Among 9 sheets that contain tin, we looked for a minimum direct gap of 1.214 eV to within 0.040 eV, calculating one candidate at a time with r2SCAN+D3(BJ) in the unnamed plane-wave code.

Each candidate's mean nearest-neighbour distance had been calculated earlier. These values are given below.

| candidate | form | mean nearest-neighbour distance (Å) |
|---|---|---|
| Sn3Se4S2 | 2 layers | 2.6332 |
| Sn2SeS3 | 4 layers | 2.5917 |
| TiSn3SeS7 | 2 layers | 2.5002 |
| Hf3SnSe2S6 | 2 layers | 2.5656 |
| CdSn5O6 | single layer | 2.1568 |
| Sn4Se5S3 | 2 layers | 2.6339 |
| Sn2O3 | 2 layers | 2.0711 |
| Pt2Sn3S10 | 2 layers | 2.4657 |
| ZnSn3O4 | 3 layers | 2.0728 |

We used a trend from earlier results for sheets that contain tin: those with a larger mean nearest-neighbour distance mostly have a smaller minimum direct gap.

1. First calculated was Pt2Sn3S10, with a minimum direct gap of 1.898 eV.
2. This was too high, so a crystal with a larger mean nearest-neighbour distance came next: Sn4Se5S3, whose mean nearest-neighbour distance is 2.6339 Å. It gave 1.201 eV.

It was within the tolerance, so this crystal was the one sought and the search stopped.